The task is to find which of 10 crystals of space group R-3m that contain sulfur has a density of 4.99 g/cm³, within 0.20 g/cm³. We calculate the density one candidate at a time with PBE in GPAW 26.7.0. Below, the table shows the mean atomic mass already available for all candidates.

```
candidate   mean atomic mass (u)
Cd2SeS                        84
RbLuS2                        81
ScIn3Fe2S8                    54
Rb2Al2SO3                     38
ZrSn3S8                       59
BaAu4S6                      102
GaPd3BiS2                     95
HfSn3S8                       66
YTlS2                         89
Ni3Pb2S2                      94
```

Among crystals of space group R-3m that contain sulfur, those with a higher mean atomic mass mostly have a higher density, according to earlier results. We use this to choose the next candidate.

First, Ni3Pb2S2 yields 8.48 g/cm³.

Too high. The next choice is ScIn3Fe2S8, with a lower mean atomic mass of 54 u, and it returns 4.19 g/cm³.

The linear estimate from the last two results points to a mean atomic mass near 61 u. We take ZrSn3S8 (59 u), the nearest of those left, and get 4.00 g/cm³.

ZrSn3S8 breaks the rule of thumb and moves the value away from the target. Other factors besides mean atomic mass clearly matter, so the search proceeds. To raise the value, we pick a crystal with a higher mean atomic mass, RbLuS2 at 81 u. It gives 5.07 g/cm³.

This crystal meets the target of 4.99 g/cm³, so the search ends after four runs.